Finding the biaxial strain in the (0001) plane that gives Na3P (P6_3/mmc) a target maximum zone-centre phonon frequency without LO shift

At what biaxial strain in the (0001) plane does the maximum zone-centre phonon frequency without LO shift of Na3P (P6_3/mmc) reach 241 cm⁻¹, within 2 cm⁻¹? We answer this with PBEsol calculations in VASP. We can carry out calculations at -2, -1, 0, +1 and +2 %, and at no other settings.

Starting at 0 %, we obtain 237 cm⁻¹. This falls short of the target. To find the direction, a second run at −1 % was needed, and it gives 247 cm⁻¹. The target of 241 cm⁻¹ is bracketed by −1 % and 0 %, which sit next to each other among the settings. Neither result is within the tolerance. 0 % is the nearer, at 237 cm⁻¹, and a straight line between the two reaches the target at about −0.4 %.